Finding the pressure that gives Li4BrCl3 (R-3m) a chosen volume per atom

This protocol describes a search for the pressure at which the volume per atom of Li4BrCl3 (R-3m) equals 17.091 Å³ within 0.100 Å³. All runs use PBE in ABINIT. The runs can only be carried out at the following settings: 0, 2, 4 and 8 GPa.

We begin with 4 GPa, which yields 16.268 Å³. Known from physics: pressure lowers the volume per atom. With the current value too low, the search moves to 2 GPa and obtains 17.058 Å³. Since this value is within the tolerance, we stop here, after two runs.